## Screening crystals that contain germanium for a prescribed shear modulus

Among 11 crystals that contain germanium, we seek one with a shear modulus of 105 GPa within 4 GPa. The shear modulus is calculated for one candidate at a time with PET-OMAD-S in UPET. Previously calculated values of the volume per atom are available for all candidates and are reported in the table that follows.

| candidate | structure | volume per atom (Å³) |
|---|---|---|
| Hf2SiGe3 | C2 | 16.9 |
| Ta2SiGe3 | C2 | 15.4 |
| AuIrGe2 | Pmn2_1 | 16.5 |
| GeSn3 | P2/m | 31.7 |
| GeSnSeS3 | C2/m | 21.6 |
| NiGe2 | fluorite | 15.2 |
| SrGaGeH | P3m1 | 18.5 |
| HfGe5N8 | Pm | 13.1 |
| Ge4SnPb3 | I-42m | 30.9 |
| Si3Ge3N8 | Cc | 11.4 |
| Mo2Si3Ge | Amm2 | 13.7 |

Earlier results for crystals that contain germanium show that those with a larger volume per atom mostly have a lower shear modulus. This tendency guides the choice of candidates.

Calculation of the shear modulus of HfGe5N8, the first candidate, gives 52 GPa. The value lies below the target. The next candidate, Si3Ge3N8, has a smaller volume per atom of 11.4 Å³ and gives 106 GPa. With this result, the desired crystal has been found after two runs in total.